Target: a lattice parameter a of 8.47 Å for ZnGa4CdO8 (F-43m), within 0.01 Å. To get there, the share of Ga replaced by Al is changed and each run is calculated in MACE with MACE-MPA-0. The available settings are 0, 25, 50, 75 and 100 %, and no others can be run.

The first setting tried is 25 %, which gives 8.53 Å.

With the value above target, the next run goes to 50 % to see the trend. It gives 8.46 Å. That is within the tolerance of the target, so the search stops here.